The question in this part is which of 12 crystals that contain molybdenum has a density of states near the Fermi level of 0.605 states/eV per atom, within 0.020 states/eV per atom, where the density of states near the Fermi level is calculated for one candidate at a time with mBEEF in VASP.

For each of the candidates, the volume per atom had already been calculated previously, and the values are listed below.

```json
[
  {"candidate": "NbMo3 (Immm)", "volume per atom (Å³)": 15.853},
  {"candidate": "VMo3 (Immm)", "volume per atom (Å³)": 14.778},
  {"candidate": "Ti3MoC4 (I4/mmm)", "volume per atom (Å³)": 10.012},
  {"candidate": "VMo (CsCl type)", "volume per atom (Å³)": 14.149},
  {"candidate": "NbAl3Mo4 (P4/mmm)", "volume per atom (Å³)": 15.454},
  {"candidate": "TaMoN (P4/nmm)", "volume per atom (Å³)": 12.409},
  {"candidate": "Ti3NbMo4 (P4/mmm)", "volume per atom (Å³)": 15.684},
  {"candidate": "Nb4MoC2N3 (P-6m2)", "volume per atom (Å³)": 10.706},
  {"candidate": "Nb3Al2Mo3 (R32)", "volume per atom (Å³)": 15.901},
  {"candidate": "NbWMo2 (P4/mmm)", "volume per atom (Å³)": 15.829},
  {"candidate": "MoB (I4_1/amd)", "volume per atom (Å³)": 10.146},
  {"candidate": "Mo3C2 (P4/mbm)", "volume per atom (Å³)": 10.807}
]
```

Among crystals that contain molybdenum, previous results suggest that when the volume per atom is larger, the density of states near the Fermi level is mostly higher too, so this relation was used to select candidates. I started with Nb4MoC2N3, and its density of states near the Fermi level comes out as 0.338 states/eV per atom. The value is below the target, so the search moves to a candidate with a larger volume per atom. This is TaMoN, whose volume per atom is 12.409 Å³, and it gives 0.444 states/eV per atom. From a linear estimate based on the last two results, the target lies at a volume per atom of about 14.996 Å³. I therefore chose VMo3, the nearest remaining candidate with 14.778 Å³, which gives 0.492 states/eV per atom. The result is too low, which points to a larger volume per atom. The next candidate is therefore Ti3NbMo4, with a volume per atom of 15.684 Å³, and it gives 1.350 states/eV per atom. According to a straight line through the last two results, a volume per atom of about 14.897 Å³ should meet the target. The closest of the remaining crystals is NbAl3Mo4, with 15.454 Å³, which gives 0.618 states/eV per atom. As this falls within the allowed deviation from 0.605 states/eV per atom, this crystal is the one that was sought, and the search stopped here.